The aim was to find which of 10 crystals that contain germanium has a maximum zone-centre phonon frequency without LO shift of 228 cm⁻¹, within 30 cm⁻¹. Candidates were calculated one after another using PET-MAD-S 1.6 in UPET. The volume per atom of each candidate is known from earlier calculations and is listed below.

\begin{tabular}{lrr}
\hline
candidate & structure & volume per atom (Å³) \\
\hline
VW2Si3Ge3 & Cm & 13.91 \\
Si3Ge2Sn3C4 & P3m1 & 16.33 \\
ThGeSe & I4/mmm & 24.27 \\
BeAg2GeS4 & I-4 & 19.81 \\
W3GeO8 & Pmmm & 10.69 \\
Li4GeCS6 & Cm & 19.95 \\
ScTlGe & half-Heusler & 25.51 \\
Ge5Te4S & I4/mmm & 25.44 \\
Ge4Sn3Te7 & C2/m & 29.18 \\
Si3Ge4Pb2C & R3m & 22.78 \\
\hline
\end{tabular}

The search is guided by a trend seen in earlier results for crystals that contain germanium. In these, a larger volume per atom is mostly accompanied by a lower maximum zone-centre phonon frequency without LO shift.

We started with Ge5Te4S, which gave 187 cm⁻¹.

With the result below the target, we turned to ThGeSe, whose volume per atom of 24.27 Å³ is smaller. It yielded 196 cm⁻¹.

A linear estimate based on the last two results points to a volume per atom of about 20.11 Å³. The next candidate was therefore Li4GeCS6, at 19.95 Å³, which gave 975 cm⁻¹.

A straight line through the last two results puts the target at a volume per atom of about 24.09 Å³. Of the remaining candidates, Si3Ge4Pb2C comes nearest, at 22.78 Å³, and it gave 748 cm⁻¹.

The search ended without a match. Given the results so far and the rule that guided the search, the wanted crystal should have a volume per atom between 22.78 Å³ and 24.27 Å³. None of the untried candidates falls within this interval. The closest result was that of ThGeSe, at 196 cm⁻¹.